Which of the crystals of space group C222 that contain oxygen has the bulk modulus we want

We have 11 crystals of space group C222 that contain oxygen and want one whose bulk modulus is 96.2 GPa, give or take 3.0 GPa. We calculate the bulk modulus for one candidate after another with SevenNet-0 in SevenNet 0.13.0. We know the volume per atom of every candidate from earlier calculations. The table shows them.

```
candidate   volume per atom (Å³)
Zr2HfSiO8                   13.1
HfTi2NbO8                   12.9
Ti3WO8                      12.3
Zr2GeO6                     23.1
Ta2NbVO8                    13.3
Ti3NbO8                     12.2
MgZn3Cd2O6                  13.8
Ti3TaO8                     12.2
ZrHfGe2O8                   12.8
Zr2HfNbO8                   14.4
Ti2CO6                      15.4
```

Earlier results for crystals of space group C222 that contain oxygen show that those with a larger volume per atom mostly have a lower bulk modulus. We use that to pick which candidate to try.

We try Zr2GeO6 first and find 76.8 GPa. Since we're below the target, we try Ti2CO6, with its smaller volume per atom of 15.4 Å³. It gives 94.2 GPa. Here we find it: this is the crystal we are after.